# Pressure as a control on the lattice parameter c of Al2PN (P-6m2)

At which pressure does the lattice parameter c of Al2PN (P-6m2) reach 5.8446 Å, within 0.0200 Å? We answer this with PET-MAD-S 1.6+D3(BJ) calculations in UPET. Only the settings 0, 2, 4 and 6 GPa are available for runs.

Starting at 4 GPa gives 5.4727 Å. It is known that pressure usually shortens the lattice parameters. The value so far is too low, so the next run uses 2 GPa, with a result of 5.6202 Å.

The linear estimate from the last two runs is about -1.0 GPa. We use the closest setting, 0 GPa, and get 5.8538 Å. This falls within the tolerance. The search is complete after three runs.